Screening of crystals of four elements for a chosen band gap

Target: a band gap of 2.16 eV, within 0.10 eV. Candidates: 10 crystals of four elements. Each is calculated in turn with PBE in SIESTA. Before these calculations, all structures were relaxed with r2SCAN.

For each candidate, the mean atomic mass is already known. It is given below.

| candidate | mean atomic mass (u) |
|---|---|
| PdPt3SiGe3 (Pm) | 117.20 |
| ScNbCS (R3m) | 45.48 |
| ZrHfTi2O8 (C2/m) | 41.12 |
| TaWSiC (Pmm2) | 101.22 |
| Mg2TiGeO6 (R3) | 26.51 |
| Ta3SbN4O4 (Cm) | 65.39 |
| Ba2MgWO6 (Fm-3m) | 57.88 |
| Hf2Nb3C2N3 (Imm2) | 70.17 |
| ScInSi2O7 (C2) | 29.81 |
| Ca2MgWO6 (Fm-3m) | 38.43 |

Earlier results for crystals of four elements show a trend. Those with a higher mean atomic mass mostly have a smaller band gap. This guides the choice of candidates.

1. Mg2TiGeO6 is calculated first. It gives 3.25 eV.
2. The last result is too high. A crystal with a higher mean atomic mass is next. This is ScNbCS, with a mean atomic mass of 45.48 u. It gives 0.00 eV.
3. A straight line through the last two results puts the target at a mean atomic mass of about 32.87 u. Among those left, ScInSi2O7 comes nearest, at 29.81 u. It gives 3.62 eV.
4. The target should lie near a mean atomic mass of 36.13 u, by a straight line through the last two results. Ca2MgWO6 has 38.43 u, the nearest value left. The calculation gives 2.80 eV.
5. By a straight line through the last two points, the target needs a mean atomic mass of about 45.16 u. Of the remaining crystals, ZrHfTi2O8 is closest with 41.12 u. It yields 2.07 eV.

Its value meets the target of 2.16 eV within the tolerance. The search stops with this crystal.